The question was which of 10 crystals of two elements has a maximum lasting d-shell moment of 0.36 μB, to within 0.08 μB. I calculated the maximum lasting d-shell moment for one candidate at a time with PBEsol+DMFT in w2dynamics 1.1.5 on the bands of Quantum ESPRESSO 7.5. I should mention that the crystal structures were relaxed beforehand with r2SCAN, not with the method used here. The calculations assume a paramagnet at 600 K. Earlier calculations already give us the maximum instantaneous d-shell moment for every candidate, listed here:

| candidate | structure | max. instantaneous moment of a d shell (μB) |
|---|---|---|
| Pt3Rh | Cu3Au type | 1.30 |
| RhSn | NiAs type | 1.13 |
| Ni3Pt | Cu3Au type | 1.06 |
| AuPd | CsCl type | 0.65 |
| PdTe | rock salt | 0.78 |
| MoP2 | Pa-3 | 2.55 |
| TiS2 | P4_2/mnm | 1.46 |
| PtRh2 | Immm | 1.31 |
| AlCo | P2_13 | 1.35 |
| Mn3Sn | Cu3Au type | 3.65 |

For crystals of two elements, previous results suggest that where the maximum instantaneous d-shell moment is larger, the maximum lasting d-shell moment is mostly larger too. I let that guide the search.

The search began with PdTe, giving 0.04 μB. That is too low, so the next candidate had a larger maximum instantaneous d-shell moment: Ni3Pt, at 1.06 μB. It gave 0.33 μB. So this is the crystal in question, and the search ended after two runs.